## Selecting among point defects in crystals that contain molybdenum by change in volume per atom

We seek, among 10 point defects in crystals that contain molybdenum, a crystal whose change in volume per atom equals 0.6 % to within 0.1 %, calculating the change in volume per atom of each candidate in turn with VASP using r2SCAN+D3(BJ).

Earlier calculations provide the distance to the site's neighbours for every candidate, as summarised below.

| candidate | crystal structure | defect | mean distance to neighbours (Å) |
|---|---|---|---|
| WMoSe4 | P-6m2 | Ta-doped, cell of 24 atoms | 2.5592 |
| Mo4Se5S3 | P3m1 | V-doped, cell of 36 atoms | 2.4156 |
| NbMo3S8 | P-6m2 | 12.5% P | 2.3988 |
| Mo2SeS3 | P-3m1 | Te-doped, cell of 36 atoms | 2.6882 |
| NbW2MoS8 | Cm | 12.5% P | 2.4045 |
| MoSeS | P-3m1 | Sb-doped, cell of 36 atoms | 2.7486 |
| VWMo2S8 | Pmm2 | 12.5% As | 2.5766 |
| TaMoSe4 | P-3m1 | P-doped, cell of 36 atoms | 2.4301 |
| TaMo3Se8 | P-6m2 | Te-doped, cell of 36 atoms | 2.7064 |
| Mo4Se3S5 | P3m1 | 20% As | 2.5609 |

Earlier results for point defects in crystals that contain molybdenum point to a common trend: where the distance to the site's neighbours is larger, the change in volume per atom is mostly larger as well. This relation guided the choice of candidates.

Calculated first, V-doped Mo4Se5S3 has a change in volume per atom of -0.6 %. The value lies below the target, which points to a candidate whose distance to the site's neighbours is larger. For Te-doped Mo2SeS3, with 2.6882 Å, the result is 1.1 %. Drawing a straight line through the two most recent results places the target at a distance to the site's neighbours of roughly 2.6080 Å, which leads to VWMo2S8 with 12.5% As (2.5766 Å) and a result of 0.6 %. This value matches the target of 0.6 % within the tolerance, so this crystal is the one sought.